The question considered here is which of 10 crystals of space group P4/nbm reaches an elastic constant C33 of 316.0 GPa to within 10.0 GPa. Calculations in MACE 0.3.16 with MACE-MPA-0 address it, candidate by candidate. The mean nearest-neighbour distance of each candidate is known from earlier calculations and is listed in the following table.

| candidate | mean nearest-neighbour distance (Å) |
|---|---|
| CsErSe4 | 2.75 |
| LaAl6 | 2.70 |
| NiBi4 | 2.88 |
| LaSi6 | 2.58 |
| LaIn6 | 2.99 |
| SnCO4 | 1.56 |
| PtGe4 | 2.64 |
| CsErS4 | 2.49 |
| AuBi4 | 3.06 |
| GeCO4 | 1.54 |

In selecting candidates, use is made of the observation, based on earlier results for crystals of space group P4/nbm, that a larger mean nearest-neighbour distance is mostly associated with a lower elastic constant C33.

As the first candidate, PtGe4 is calculated, yielding an elastic constant C33 of 96.7 GPa. This value is too low, so a crystal with a smaller mean nearest-neighbour distance is considered next: GeCO4, whose mean nearest-neighbour distance is 1.54 Å. It gives 415.9 GPa. To lower the result, a candidate with a larger mean nearest-neighbour distance is selected, namely SnCO4 (1.56 Å). It yields 318.1 GPa. With this result, the crystal sought has been found, the target of 316.0 GPa having been met after three runs.